Sought is the pressure at which Cu3Ir (Cmmm) has a lattice parameter c of 8.394 Å, within 0.010 Å. Calculations with r2SCAN in GPAW are used. Calculations can be carried out only at 0, 4, 8 and 12 GPa.

The calculation at 0 GPa yields 8.598 Å. It is known that pressure usually shortens the lattice parameters. With the current value too high, 8 GPa was therefore chosen next, and 8.459 Å was obtained.

A linear estimate from the last two runs puts the target near 11.7 GPa. At 12 GPa, the closest setting available, 8.400 Å is obtained. With this, 8.394 Å is matched within the tolerance after three runs, and the search is closed.